The goal is an in-plane stress of 4.408 GPa for CaZn2P2 (P-3m1), within 0.500 GPa. We look for the biaxial strain in the (0001) plane that gives it. The runs use PBEsol in VASP. The catch is that runs exist for -3, -1.5, +1.5 and +3 % and for nothing in between.

At -3 %, the first run gives -6.282 GPa. The value came out too low. What we know is that more stretching needs more tensile stress. So +1.5 % is the sensible next step. It gives 2.550 GPa. The last two runs define a straight line. That line reaches the target around +2.4 %. So we go to +3 %, which gives 4.706 GPa. This meets the target 4.408 GPa within the tolerance. No more runs are needed.